Searching among crystals that contain chromium for a chosen formation energy

The task is to pick out, from 13 crystals that contain chromium, one that has a formation energy of −0.425 eV/atom within 0.100 eV/atom. We calculate the formation energy for a single candidate at a time with PBE, run in the unnamed code. We already know the mean atomic mass for all candidates, and it is listed below.

| candidate | structure | mean atomic mass (u) |
|---|---|---|
| CrCd2NiPt2 | R3m | 120.9 |
| ZrTi3CrN5 | I4mm | 35.7 |
| Nb4CrN5 | C2/m | 49.4 |
| Cr7W6 | R-3m | 112.8 |
| Nb2CrB2 | P4/mbm | 51.9 |
| CrSn2 | Fddd | 96.5 |
| NbCrO4 | Cmmm | 34.8 |
| KCrP2S7 | C2 | 34.3 |
| VCr3C4 | Pmmm | 31.9 |
| HfCrCN | P3m1 | 64.1 |
| Nb3CrC2N2 | P-6m2 | 47.8 |
| Ca2CrWO8 | I-4m2 | 37.0 |
| CrSb | NiAs type | 86.9 |

To choose among the candidates, we rely on earlier results for crystals that contain chromium. In those, a higher mean atomic mass has mostly been accompanied by a higher formation energy. The first candidate is KCrP2S7, and the calculation gives a formation energy of −0.567 eV/atom. That falls short of the target, so we move to a higher mean atomic mass and calculate ZrTi3CrN5 (35.7 u). The result is −1.413 eV/atom. With ZrTi3CrN5, the value went the wrong way, so the mean atomic mass cannot be the only thing that counts. The search goes on. Since the result is too low, the next candidate should have a higher mean atomic mass. CrSb, at 86.9 u, gives 0.115 eV/atom. Estimate by straight line: mean atomic mass ≈ 68.8 u. Next HfCrCN (64.1 u): −0.384 eV/atom. This crystal therefore meets the target of −0.425 eV/atom within the tolerance, and the search stops after four runs.